Maximum zone-centre phonon frequency without LO shift of AlAgO2 (R-3m) as a function of strain along [0001] under uniaxial stress, and where it meets the target

Using PET-OMat-S in UPET, I looked for the strain along [0001] under uniaxial stress that brings the maximum zone-centre phonon frequency without LO shift of AlAgO2 (R-3m) to 664 cm⁻¹, to within 3 cm⁻¹. Keep in mind that we can run it at -3.6, -2.4, -1.2 and 0 %, and at no other setting.

The first run, at -3.6 %, gave 720 cm⁻¹. The first run was at one end of the available settings, and its result came out too high. That leaves only the settings on one side, so the next run used -2.4 %, which gives 702 cm⁻¹.

A straight line through the last two runs reaches the target at about +0.1 %. The nearest setting available is 0 %, which gave 666 cm⁻¹. This result is close enough to 664 cm⁻¹, so no further runs are needed. The search took three runs in total.